For LuAu (CsCl type), the biaxial strain in the (001) plane giving a Fermi velocity of 7.176 ×10⁵ m/s, to within 0.010 ×10⁵ m/s, was sought through a series of calculations with WC in GPAW. The runs were restricted to the following settings: 0, +1, +2 and +3 %.

A first calculation at 0 % yielded 7.282 ×10⁵ m/s. The value from the first run was too high, and that run had already used a setting at the limit of the range. This left settings on one side only. The run with +1 % gave 7.182 ×10⁵ m/s. This met the tolerance, and the search stopped after two runs.